The pressure is sought at which GeC (wurtzite) has a mean nearest-neighbour distance of 1.971 Å within 0.001 Å. Each run is a TPSS calculation in VASP. The accessible settings are limited to 0, 1.5, 3 and 4.5 GPa.

The first run, at 0 GPa, gives 1.973 Å. So far the value is too high, and pressure usually brings the atoms closer together. This points to 1.5 GPa, which gives 1.968 Å. Between the neighbouring settings 0 GPa and 1.5 GPa, the results pass the target 1.971 Å without either coming within the tolerance. Setting 0 GPa comes closest, with 1.973 Å. By linear interpolation the target would be reached at about 0.6 GPa.